The task in this entry is to find, among 11 crystals of two elements, one whose minimum direct gap is 1.938 eV within 0.100 eV. Each candidate is calculated separately with rev-vdW-DF2 in VASP 6.6.1. The table below gives the known mean atomic mass of all candidates.

| candidate | structure | mean atomic mass (u) |
|---|---|---|
| BN | P-6m2 | 12 |
| SiC | zinc blende | 20 |
| InCl | I4/mmm | 75 |
| MgSe2 | Pa-3 | 61 |
| AsN | Cmc2_1 | 44 |
| CaTe | rock salt | 84 |
| SnO | Pmn2_1 | 67 |
| AgCl | Cmcm | 72 |
| SnBr2 | CdI2 type | 93 |
| WTe2 | R3m | 146 |
| AlS | R-3m | 30 |

For crystals of two elements, earlier results show that a smaller minimum direct gap mostly comes with a higher mean atomic mass. This guides my choice among the candidates. I start with CaTe and obtain 2.568 eV. Too high. I therefore pick SnBr2, whose mean atomic mass is higher at 93 u, and obtain 1.903 eV. This is the crystal I was looking for.